Among 16 crystals that contain nitrogen, a crystal with a density of 5.68 g/cm³ (tolerance 0.20 g/cm³) is sought. Each candidate is calculated separately with r2SCAN+D3(BJ)+SOC in the unnamed code.

Candidates and their known mean atomic mass:

\begin{tabular}{lrr}
\hline
candidate & structure & mean atomic mass (u) \\
\hline
ZrHfTi2N4 & Pmm2 & 52.68 \\
LuZrN2 & R-3m & 73.55 \\
AlBPN & P-6m2 & 20.69 \\
NbN & NiAs type & 53.46 \\
YZrN2 & R-3m & 52.04 \\
HfTi2MoN4 & Pmm2 & 53.28 \\
Sn3N4 & I-43d & 58.88 \\
ZnBeGe2N4 & I-4 & 34.46 \\
LaZrN2 & R-3m & 64.54 \\
ZrNb2CN2 & I4/mmm & 52.84 \\
TiMoN2 & P-6m2 & 42.96 \\
ZrMoN2 & P-6m2 & 53.80 \\
AlBSbN & P-6m2 & 43.39 \\
TaNb7N8 & P-6m2 & 58.96 \\
TaN & NiAs type & 97.48 \\
InAlN2 & Pmn2\_1 & 42.45 \\
\hline
\end{tabular}

Among crystals that contain nitrogen, a higher mean atomic mass has mostly gone with a higher density in earlier results. The next candidate is chosen on this basis.

For ZrNb2CN2, the first crystal calculated, the density comes out as 7.76 g/cm³. The value is too high. InAlN2, with its lower mean atomic mass of 42.45 u, is calculated next and yields 5.59 g/cm³. This crystal is the one sought, and the search ends.